Finding the thickness of a film with (100) faces that gives Si3GeC2 (I-4m2) a target density of states near the Fermi level

The target is a density of states near the Fermi level of 0.185 states/eV per atom (within 0.005 states/eV per atom) for Si3GeC2 (I-4m2). Calculations with PBE in CP2K locate the required thickness of a film with (100) faces. Prior to these calculations, the geometries were relaxed using PBEsol. Within this study, simulations are restricted to 4.9, 6.5, 8.1 and 9.8 Å.

Starting from 6.5 Å, the result is 0.196 states/eV per atom. This is too high, and one run does not indicate the direction, so a second run at 9.8 Å follows. It gives 0.124 states/eV per atom. The results at 6.5 Å and 9.8 Å bracket the target. At 8.1 Å, between them, the value is 0.184 states/eV per atom. Agreement with the target of 0.185 states/eV per atom is within the tolerance, which concludes the search after three runs.